Sc (hcp): setting Fermi velocity by pressure

Target for Sc (hcp): Fermi velocity of 2.41 ×10⁵ m/s, tolerance 0.01 ×10⁵ m/s. The setting varied is pressure. Calculations use PBEsol in FLEUR. We can compute at 0, 1.5, 3 and 4.5 GPa, and at no setting in between.

First run at 0 GPa gives 2.37 ×10⁵ m/s. Run one sat at the edge of the available settings and came out too low. With one side left to search, 3 GPa is next. Result: 2.45 ×10⁵ m/s.

The last two runs put the target at about 1.5 GPa on a straight line. The closest setting, 1.5 GPa, gives 2.41 ×10⁵ m/s. That meets the target of 2.41 ×10⁵ m/s within tolerance. Search closed after three runs.